## Tuning the volume per atom of ScRu (CsCl type) by share of Sc replaced by Ti

I want to find the share of Sc replaced by Ti at which ScRu (CsCl type) has a volume per atom of 15.845 Å³, within 0.090 Å³. For this, I run PBEsol calculations in Quantum ESPRESSO. The set of settings I can compute is fixed to 0, 33.3, 66.7 and 100 %, and no other setting can be checked.

The first run, at 100 %, gives 14.140 Å³. Because the starting setting was already at the edge of the range and its result was too low, the search can only move in one direction. I take 66.7 % and obtain 14.661 Å³. I continue further in the same direction, to 33.3 %. The result is 15.224 Å³. The last step went the right way, but not far enough. I go on to 0 % and obtain 15.877 Å³. This is within the tolerance, so I stop here. Interpolating between the runs, I would expect exactly 15.845 Å³ at about 1.6 %.